Calculations with r2SCAN in VASP 6.6.1 are used to find out which strain along [001] under uniaxial stress brings the volume per atom of Zr3Ru2MoSi3 (Amm2) to 16.03 Å³, to within 0.01 Å³. No settings other than -1.5, -1, -0.5 and 0 % can be used in the calculations.

A first run is made at -1.5 %, and it gives 16.00 Å³.
The current result is too low. From physics it is known that stretching a crystal usually gives it more volume. Following this, the next run used -0.5 % and gave 16.06 Å³.
Following a straight line through the last two points, the target should be reached at about -1.00 %. At -1 %, the closest setting available, the result is 16.03 Å³.
The result is within the tolerance, so the search is complete after three runs.

For reference, the runs described so far are summarised below in the order in which they were done.

```
strain (%)	volume per atom (Å³)
-1.5	16.00
-0.5	16.06
-1	16.03
```